One candidate at a time, PET-OMat-S calculations in UPET are used to find which of 10 crystals that contain thallium reaches a volume per atom of 14.06 Å³, to within 0.50 Å³. Known mean atomic masses of the candidates:

```
candidate,mean atomic mass (u)
Ga2TlSb3 (I-4m2),118.18
Rb2LuTlCl6 (P4/mmm),76.30
InTlCu2S4 (I-4),71.82
NaTlO2 (R-3m),64.84
Sc3TlB (Pm-3m),70.01
TlBiSe2 (R-3m),142.83
Ga2TlCuTe4 (I-42m),114.72
VTl3Se4 (I-43m),122.50
InTlSbN (P3m1),113.74
ScTlTe2 (R-3m),126.13
```

Among crystals that contain thallium, earlier results indicate that a higher mean atomic mass mostly goes with a larger volume per atom. The choice of candidates was guided by this.

The search begins with TlBiSe2, which gives 30.72 Å³.

This is too high, so a crystal with a lower mean atomic mass is taken next: InTlCu2S4, with 71.82 u. It gives 22.33 Å³.

Since the result is too high, NaTlO2 follows, its mean atomic mass being lower at 64.84 u. It gives 14.10 Å³.

This crystal is the one sought, and the search ends here.